## Searching crystals that contain indium for a chosen effective electron mass

The task is to find a crystal with an effective electron mass of 0.263 mₑ, within 0.020 mₑ. There are 10 crystals that contain indium to choose from. We calculate them one by one with PBE in CP2K 2026.2. The atomic positions and cells had been relaxed with PBEsol before these runs.

For each candidate, earlier calculations provide the band gap. The following table collects them.

```
candidate   structure  band gap (eV)
YAl4InN6           Cm            2.2
Sc5Al2InN8      I-4m2            2.4
Sc3AlInN5        I4mm            0.4
Al2GaInS6          R3            1.5
ScAlInN3         Imm2            1.9
AlInS3            R3c            1.6
HfIn2GeO7          Cm            2.5
Al2In2S5O          C2            0.8
Sc3InO6            Cm            3.6
YScInN3          Imm2            1.2
```

For crystals that contain indium, earlier results link band gap and effective electron mass. Where the band gap is larger, the effective electron mass is mostly larger too. This helps us pick candidates.

The first candidate is Sc5Al2InN8. Its effective electron mass comes out as 0.365 mₑ. The result is too high. A crystal with a smaller band gap should help. We choose ScAlInN3, at 1.9 eV, and get 0.528 mₑ. The rule of thumb did not work for ScAlInN3. Its result lies further from the target. The band gap is only part of the story. We go on. To bring the result down toward the target, we choose a smaller band gap: Sc3AlInN5 with 0.4 eV, giving 0.254 mₑ. This crystal meets the target of 0.263 mₑ. The search ends after three runs.